### Setting the electron affinity of Bi2Te2Se (single layer) by varying the biaxial strain in its plane

Calculations with LDA in VASP are used to find the biaxial strain in its plane at which Bi2Te2Se (single layer) has an electron affinity of 4.996 eV, to within 0.020 eV. Calculations are available for -0.75, 0, +0.75 and +1.5 % only.

A first run at 0 % gives 4.764 eV. Too low a value is obtained, so a second run is made at +1.5 % to establish the direction. The result is 5.004 eV.

The target of 4.996 eV is met within the tolerance, and the search is stopped. For exactly 4.996 eV, interpolation between the runs suggests a setting of about +1.450 %.